**A target Fermi velocity among crystals that contain gold**

The question is which of 9 crystals that contain gold has a Fermi velocity of 3.226 ×10⁵ m/s to within 0.300 ×10⁵ m/s. The Fermi velocity is obtained candidate by candidate from LDA (VWN) calculations in FLEUR MaX-R8.1. The geometries were taken from an earlier relaxation with LDA, a method different from the one used here.

The table below gives the mean atomic mass of each candidate, which is already known.

| candidate | structure | mean atomic mass (u) |
|---|---|---|
| Zr2Au | I4/mmm | 126.47 |
| InAgAuPd | F-43m | 131.52 |
| Mn2AuPd | Heusler | 103.32 |
| NiAu2Pt | P-6m2 | 161.93 |
| Al2AuPd | Heusler | 89.34 |
| AgAuSb2 | Cmmm | 137.09 |
| Au2PtIr | P-6m2 | 195.31 |
| Au2PdPt | P-6m2 | 173.86 |
| Li2AuPd | Heusler | 79.32 |

For crystals that contain gold, earlier results indicate that the mean atomic mass and the Fermi velocity mostly move in opposite directions, with a higher mean atomic mass going with a lower Fermi velocity. We let this guide the search.

Au2PdPt is calculated first, and its Fermi velocity is 6.270 ×10⁵ m/s. The value is too high. A higher mean atomic mass should help, so we take Au2PtIr, whose mean atomic mass is 195.31 u, and obtain 3.088 ×10⁵ m/s. This crystal satisfies the target of 3.226 ×10⁵ m/s, which ends the search.